**Finding the share of Pt replaced by Pd that gives AgAu2Pt3 (Amm2) the wanted lattice parameter a**

What we want is the share of Pt replaced by Pd at which AgAu2Pt3 (Amm2) has a lattice parameter a of 4.6683 Å, give or take 0.0050 Å. To find it, we run EAM calculations in LAMMPS 22 Jul 2025. Before guessing, remember that the setting can only be 0, 33.3, 66.7 and 100 %, because those are the runs we are able to do.

First we try 66.7 %, which gives 4.6577 Å. Too low, then. With a single point there's no telling which direction helps, so we try 33.3 % and get 4.6705 Å. So we are within the tolerance of the target and can stop here.